**Density of TaNbP2 (Imm2) as a function of biaxial strain in the (100) plane**

The task is to determine the biaxial strain in the (100) plane that brings the density of TaNbP2 (Imm2) to 8.75 g/cm³, allowing a deviation of 0.02 g/cm³. Each run is a WC calculation in GPAW. Consider only 0, +1, +2 and +3 %, since runs at any other setting are not possible here.

Start with 0 %. The result is 8.94 g/cm³.

The value so far is too high. Since stretching a crystal usually lowers its density, the next setting is +2 %. It gives 8.74 g/cm³. The value is accepted. In total, two runs were made.